# Screening crystals of space group P-4m2 for a target maximum zone-centre phonon frequency without LO shift

The target was a maximum zone-centre phonon frequency without LO shift of 659.8 cm⁻¹, within 20.0 cm⁻¹. The candidates were 13 crystals of space group P-4m2. I calculated one at a time, with PET-OMAD-S in UPET. The mean atomic mass is already known for every candidate. Here it is:

\begin{tabular}{lr}
\hline
candidate & mean atomic mass (u) \\
\hline
Si7Ge & 33.7 \\
WSiC2 & 59.0 \\
Ca6As2Br3Cl3 & 52.6 \\
Ge6SnPb5 & 132.5 \\
ZrSnO4 & 45.7 \\
LuNbO4 & 55.3 \\
GeSnO4 & 42.6 \\
Na2InAgP2 & 55.1 \\
Zn2TeS & 72.6 \\
ZnCd2HgTe4 & 125.1 \\
La2Pd3Pt3 & 147.8 \\
Al2W5Mo & 133.6 \\
ZnPbS2 & 84.2 \\
\hline
\end{tabular}

Among crystals of space group P-4m2, a higher mean atomic mass mostly goes with a lower maximum zone-centre phonon frequency without LO shift. That guides the choice here.

1. I started with La2Pd3Pt3, which gave 201.4 cm⁻¹.
2. The value was too low, so the next candidate needed a lower mean atomic mass. Zn2TeS has 72.6 u. Its result was 265.7 cm⁻¹.
3. That falls short. A crystal with a lower mean atomic mass should help, so I ran GeSnO4, whose mean atomic mass is 42.6 u. It gave 769.8 cm⁻¹.
4. Drawing a straight line through the last two points gives a mean atomic mass of roughly 49.1 u. ZrSnO4, at 45.7 u, is the nearest one left. It gave 660.2 cm⁻¹.

That matches 659.8 cm⁻¹ within the tolerance. This is the one. It took four runs.